For ZnTe (P6_3mc), the aim is a volume per atom of 25.2 Å³, within 0.1 Å³, by adjusting the pressure. Each run is calculated with bond-order in LAMMPS. Runs could be performed at 0, 2, 4 and 6 GPa and at no other settings.

The first run, at 0 GPa, gives 27.4 Å³. The value so far is too high. Since pressure lowers the volume per atom, the next setting is 4 GPa, which gives 25.9 Å³. A linear estimate from the last two runs puts the target near 5.9 GPa. The closest setting available is 6 GPa, which gives 25.3 Å³. This is close enough to the target, and three runs suffice.